Using tblite with GFN1-xTB, we search for the biaxial strain in the (001) plane at which In5AsP4 (I-4m2) has a volume per atom of 26.561 Å³, to within 0.030 Å³. Runs can be done at -1.5, -0.75, 0, +0.75 and +1.5 %, but not at any setting in between or beyond.

The search begins at 0 %, with a result of 26.878 Å³.

Physics helps here: stretching a crystal usually gives it more volume. As the current value is too high, we move to -1.5 %. The result is 26.570 Å³.

That falls close enough to 26.561 Å³, and the search is done.